This brief records a search for the biaxial strain in the (100) plane that brings the band gap of MgZnO2 (Pmma) to 1.587 eV, to within 0.020 eV, using LDA (VWN) as implemented in FLEUR. The geometries were not optimised in these runs but taken from relaxations performed with PBE+D3(BJ). The runs were restricted to -2, -1, 0, +1 and +2 %, and no other settings can be evaluated.

Starting at 0 %, the value obtained is 1.496 eV. Since the value is too low and the direction is not yet known, +2 % is tried next. The result is 1.350 eV. The straight line through the previous two results meets the target at about -1.2 %. Taking the nearest available setting, -1 %, the value obtained is 1.587 eV. This meets the target within the tolerance. The search concludes after three runs.